This section determines the biaxial strain in the (0001) plane at which the electronic permittivity of Al2AsP (P3m1) reaches 7.781, within 0.008, using r2SCAN calculations in the unnamed plane-wave code. Calculations are available only at the settings -2, -1, 0, +1 and +2 %.

The first run, at 0 %, gives 7.762.
To learn which way to move from a value below the target, a second calculation is carried out at +1 %. It gives 7.803.
No setting in the available range achieves the target of 7.781 within the tolerance. The results for 0 % and +1 %, which are neighbours, lie on either side of it. The nearer of the two is 0 %, at 7.762, and a straight line through both results crosses the target at approximately +0.5 %.